Runs with PBEsol in Quantum ESPRESSO 7.5 determine at which biaxial strain in the (0001) plane the minimum direct gap of AlCuAsCl (R3m) comes to 0.81 eV, within 0.01 eV. Runs are possible only at the following settings: -2.4, -1.2, 0, +1.2 and +2.4 %.

The first run, at 0 %, gives 0.97 eV. The result lies above the target, and a single run gives no direction. The run at +1.2 % gives 1.01 eV.

The change was in the wrong direction. A run at -2.4 % yields 0.81 eV. This is within the tolerance. The search is complete after three runs.